Calculations with r2SCAN+rVV10 in VASP, carried out for one candidate at a time, are used to find which of 9 crystals that contain sodium has a band gap of 4.41 eV within 0.20 eV. The candidates and their previously known mean atomic mass are as follows.

```
candidate    structure  mean atomic mass (u)
NaNbI6             R-3                   110
NaH             P6_3mc                    12
NaH           P6_3/mmc                    12
NaScTe2         P4/mmm                    81
NaScTe2         P4/nmm                    81
NaH          rock salt                    12
NaI        zinc blende                    75
NaCl         rock salt                    29
NaH        zinc blende                    12
```

The choice of candidates rests on a trend seen in earlier results for crystals that contain sodium, where a higher mean atomic mass mostly comes with a smaller band gap.

The initial calculation, for NaNbI6, yields 0.73 eV. This is too low, so a crystal with a lower mean atomic mass is taken next: NaCl, whose mean atomic mass is 29 u. It gives 6.03 eV. A result above the target calls for a crystal with a higher mean atomic mass. The next candidate, NaI (75 u), gives 4.35 eV. This crystal thus meets the target of 4.41 eV within the tolerance and ends the search after three runs.